This page tracks a search through 12 crystals of two elements for a c-axis Drude plasma energy of 5.4 eV within 0.2 eV, with each candidate calculated separately in VASP at the optB86b-vdW level.

From previous calculations we already know the volume per atom of each candidate. These values are listed here.

```
candidate,structure,volume per atom (Å³)
AgPt,P4/mmm,16.134
MoB2,P6/mmm,8.773
WSi2,I4/mmm,13.604
NiCu,P4/mmm,11.060
NbIr,P4/mmm,15.843
NiW,P4/mmm,13.129
TaB2,P6/mmm,9.190
AgRh,P4/mmm,15.425
VB2,P6/mmm,7.812
ZnNi,P4/mmm,11.796
AlNi,CsCl type,11.917
CuIr,P4/mmm,13.237
```

To pick candidates, we rely on what earlier results for crystals of two elements show: those with a larger volume per atom mostly have a lower c-axis Drude plasma energy.

The search begins with AgPt, at 4.9 eV.

Below target. A candidate with a smaller volume per atom is taken: AgRh, volume per atom = 15.425 Å³, giving 5.3 eV.

This is the crystal we were looking for, so the search ends here, after two runs.